We look for the share of Ni replaced by Ag at which FeNiPt2 (P4/mmm) has a density of states near the Fermi level of 0.844 states/eV per atom. A deviation of up to 0.006 states/eV per atom is accepted. Each run is a PBE calculation with FLEUR. Runs can be done at 0, 33.3, 66.7 and 100 % and nowhere else. Any answer has to come from one of these settings.

The first run, at 100 %, gives 0.786 states/eV per atom. The opening run used one end of the settings. Its value is below what we want. Only the settings on one side can help now. With 66.7 %, the result is 0.848 states/eV per atom. That is close enough to 0.844 states/eV per atom. We stop after two runs. If exactly 0.844 states/eV per atom is needed, interpolation points to about 68.8 %.